# Setting the density of AlGa5AsP5 (Cm) through the biaxial strain in the (001) plane

For AlGa5AsP5 (Cm), the aim is to find the biaxial strain in the (001) plane at which the density becomes 3.988 g/cm³, within 0.004 g/cm³. This was done with MACE-MPA-0, using MACE 0.3.16. I should say that runs are possible at -1, -0.5, 0, +0.5 and +1 % and at nothing in between.

Starting at 0 %, the result was 3.948 g/cm³.

The value so far is too low. Since stretching a crystal usually lowers its density, the next setting belongs on the side that corrects this, so I tried −0.5 %, which gives 3.968 g/cm³.

A linear estimate from the last two runs gives about −1.00 %. The next run was therefore at −1 %, the nearest available setting, with a result of 3.989 g/cm³.

This result is close enough to 3.988 g/cm³, so no further runs are needed. The search took three runs in total.